### Determination of the biaxial strain in the (001) plane at which Sc3AlN4 (I4/mmm) attains a prescribed density

The question addressed here is which biaxial strain in the (001) plane yields a density of 4.23 g/cm³ for Sc3AlN4 (I4/mmm), within 0.01 g/cm³. It is answered by PBEsol calculations in Quantum ESPRESSO 7.5. Runs can be carried out at -1, -0.5, 0, +0.5 and +1 % and at no other settings.

Starting at +0.5 %, the calculation yields 4.26 g/cm³. The last value was found to be too high. This points to the side of +1 %, because stretching a crystal usually lowers its density, and a value of 4.23 g/cm³ was obtained with that setting. This is within the tolerance of the target, 4.23 g/cm³, and the search was ended after two runs.